# Finding the biaxial strain in the (10-10) plane at which SiSn3O8 (R-3) reaches a given in-plane stress

Consider SiSn3O8 (R-3). Calculations with PBE in VASP 6.6.1 are used to find the biaxial strain in the (10-10) plane at which its in-plane stress equals 9.98 GPa, to within 1.00 GPa. Only the settings -3, -1.5, +1.5 and +3 % are open to calculation, so the search proceeds over this list alone.

Our first run is made at -3 %, and it gives -14.30 GPa. So far the value is too low. Since more stretching needs more tensile stress, the next setting should lie on the side that corrects this, and we therefore try -1.5 %, which gives -6.64 GPa. The straight line through the two latest runs meets the target at about +1.8 %. Taking the nearest available setting, +1.5 %, we find 5.56 GPa. Drawing a straight line through the last two results, we expect the target near +2.6 %. We therefore run at +3 %, the closest setting available, and obtain 9.92 GPa. This meets the target: at +3 % the value is 9.92 GPa, after four runs in all.

The following table brings the runs together in the order in which they were made, so the steps of the exercise can be followed at a glance.

| strain (%) | in-plane stress (GPa) |
|---|---|
| -3 | -14.30 |
| -1.5 | -6.64 |
| 1.5 | 5.56 |
| 3 | 9.92 |